## Which of the crystals that contain cadmium has the wanted mean nearest-neighbour distance

I wanted one of 13 crystals that contain cadmium with a mean nearest-neighbour distance of 2.9460 Å, within 0.0300 Å. The candidates were calculated one by one with PET-OMat-S in UPET.

Here are the candidates with their known mean atomic mass:

| candidate | mean atomic mass (u) |
|---|---|
| MnZn3Cd2O6 (P3m1) | 48 |
| EuCdTeS (R3m) | 106 |
| Mg4Zn3CdTe8 (R3m) | 89 |
| Mg4ZnCdAs4 (P-4m2) | 57 |
| ZnCdO2 (P4/mmm) | 52 |
| Cd3TeSe2 (P3m1) | 104 |
| CdCl2 (Pbcn) | 61 |
| CdPbS2 (C2/m) | 96 |
| Cd5HgSe6 (P3m1) | 103 |
| ZnCd3Se3S (Pm) | 84 |
| CaCdPd2 (Heusler) | 91 |
| CdSn3S4 (Pm-3m) | 75 |
| CdCuAgSiSe4 (I-4) | 78 |

Among crystals that contain cadmium, the earlier data show mean atomic mass and mean nearest-neighbour distance mostly rising together: a higher mean atomic mass usually means a larger mean nearest-neighbour distance. The choice of candidates follows that.

The first candidate is Cd3TeSe2, and its mean nearest-neighbour distance comes out at 2.7140 Å.

That's below the target. Next is EuCdTeS, whose mean atomic mass is higher at 106 u, and it gives 2.9238 Å.

This crystal fits 2.9460 Å, which means the search is over after two runs.